Screening crystals of space group Cm by minimum direct gap

Here is the search for a minimum direct gap of 2.86 eV, within 0.09 eV, among 9 crystals of space group Cm. Each candidate was calculated in turn with PBEsol in Quantum ESPRESSO. Earlier calculations already give the formation energy of every candidate, listed below.

```
candidate,formation energy (eV/atom)
AlIn2AsP2,-0.30
Sc3GaIn2N6,-0.99
MgZn2Be2O5,-2.16
HfSnO4,-2.59
K3Na3Au6As4,-0.37
MgZnPb3Te5,-0.39
Y2AlGaAs4,-0.54
ZrTiPb2O6,-2.47
MgZn3Cd2O6,-1.48
```

Earlier results for crystals of space group Cm show that those with a higher formation energy mostly have a smaller minimum direct gap, so I used that to guide the choice.

1. I started with MgZnPb3Te5, which gave 0.51 eV.
2. Since the result was too low, I moved to a crystal with a lower formation energy, ZrTiPb2O6 (-2.47 eV/atom), and got 2.73 eV.
3. The last two results, joined by a straight line, point to a formation energy of about -2.59 eV/atom. Among those left, HfSnO4 is closest with -2.59 eV/atom. Its result was 2.91 eV.

Since this is within the tolerance, this crystal is the answer, found after three runs.